**Finding a crystal with a given effective hole mass among crystals of three elements**

We have 11 crystals of three elements. We look for one with an effective hole mass of 0.787 mₑ, within 0.050 mₑ. Each candidate is calculated separately with PBE+D3(BJ), using VASP 6.6.1. The table lists the band gap for each candidate. These values come from earlier calculations.

```
candidate	band gap (eV)
Cd3Br2Cl4 (P-1)	2.95
MgTeO (R3)	0.41
TaSbCl8 (Cmmm)	1.09
MgHgI4 (P-4m2)	1.75
Li2TeO3 (C2/c)	3.30
Al2TeSe (P-6m2)	0.84
CsPbCl3 (cubic perovskite)	2.05
Hf3PtS8 (P2/m)	0.90
Bi2SeO5 (Aem2)	2.81
Al6PN5 (P-6m2)	1.24
Hf2SnS6 (P-3m1)	0.91
```

Among crystals of three elements, a larger band gap mostly goes with a larger effective hole mass. This is known from earlier results, and it guides our choice.

The search begins with Hf3PtS8, which gives 0.606 mₑ. The result lies below the target. So we turn to Al6PN5, which has a larger band gap of 1.24 eV. Its value is 1.599 mₑ. Draw a straight line through the last two points. It meets the target near a band gap of 0.96 eV. The closest remaining candidate is Hf2SnS6 (0.91 eV). The result is 0.729 mₑ. We are too low. A crystal with a larger band gap should help. TaSbCl8 has 1.09 eV and gives 0.831 mₑ. The search ends here, since this crystal is the one we looked for.